Target: a mean nearest-neighbour distance of 2.8979 Å for BaAl4 (I4/mmm), within 0.0020 Å. I vary the biaxial strain in the (001) plane and calculate with RPBE, using Quantum ESPRESSO 7.5. I can only run the calculation at 0, +1.5, +3 and +4.5 %.

First run, at +3 %: 2.9100 Å. The value so far is too high. Since stretching a crystal usually moves its atoms apart, I moved to 0 %, which gave 2.8845 Å.

The last two points, joined by a straight line, put the target near +1.6 %. Closest available: +1.5 %. It gives 2.8971 Å. This result is within the tolerance, so no further runs are needed.